For KZr2BiO6 (Pmm2), the pressure is sought at which the minimum direct gap equals 3.471 eV to within 0.020 eV. The runs were made in GPAW 26.7.0 with PBE. The choice of setting is confined to 0, 2.5, 5 and 10 GPa, as runs cannot be performed anywhere else.

A first run was made at 0 GPa, giving 3.347 eV. As the value from the first run, made at the edge of the available settings, was too low, only settings on one side are left to be considered. The run with 2.5 GPa gives 3.431 eV.

The direction of the last step was correct, but it did not go far enough. At 5 GPa, further on, 3.519 eV was obtained. Neither 2.5 GPa nor 5 GPa gives a result within the tolerance, although the target of 3.471 eV lies between their results and no setting exists between them. The setting 2.5 GPa comes closest, with 3.431 eV. A linear estimate puts the target at about 3.6 GPa.

All completed runs are given in the following table, listed in the order in which they were made.

```
pressure (GPa)  minimum direct gap (eV)
0                                 3.347
2.5                               3.431
5                                 3.519
```